This search covers 12 crystals with the Heusler structure. We seek a Fermi velocity of 6.23 ×10⁵ m/s within 0.20 ×10⁵ m/s. Each candidate is calculated in turn with LDA in CP2K 2026.2. The structures come from an earlier relaxation with PBEsol. The mean atomic mass is known for every candidate. It is listed below.

| candidate | mean atomic mass (u) |
|---|---|
| MnCo2Si | 50.22 |
| MnNi2Ge | 61.24 |
| CrCo2Si | 49.49 |
| MnGaCo2 | 60.63 |
| InFeCo2 | 72.13 |
| TiCo2Sn | 71.11 |
| Ni2AgSn | 85.99 |
| MnAlCo2 | 49.95 |
| CrGaCo2 | 59.90 |
| MnCo2Sb | 73.64 |
| VCo2Sn | 71.88 |
| TlFeCo2 | 94.52 |

In earlier results for crystals with the Heusler structure, a higher Fermi velocity mostly comes with a higher mean atomic mass. Candidates are chosen with this in mind.

1. The first candidate is MnCo2Sb. Its Fermi velocity comes out at 4.19 ×10⁵ m/s.
2. Below the target, the search moves to a higher mean atomic mass and takes Ni2AgSn (85.99 u). This gives 6.27 ×10⁵ m/s.

This crystal is the one sought, and the search stops.